Suppose we want the uniaxial stress of Tl3AsSe2S (Cm) to be −0.156 GPa, give or take 0.030 GPa. What strain along [001] under uniaxial stress is needed? Calculations with PBE, using the unnamed code, will tell us. We are limited to a fixed set of settings here, namely -1.6, -0.8, +0.8 and +1.6 %, so no other values can be chosen.

A first run at +1.6 % returns 0.256 GPa. With the value currently too high, we can use the fact that more stretching needs more tensile stress. This points us to +0.8 %, which gives 0.130 GPa. If we draw a straight line through the last two results, it meets the target at roughly −1.02 %. We therefore run at −0.8 %, the closest available setting, and get −0.146 GPa. This is near enough to −0.156 GPa, so we stop after three runs.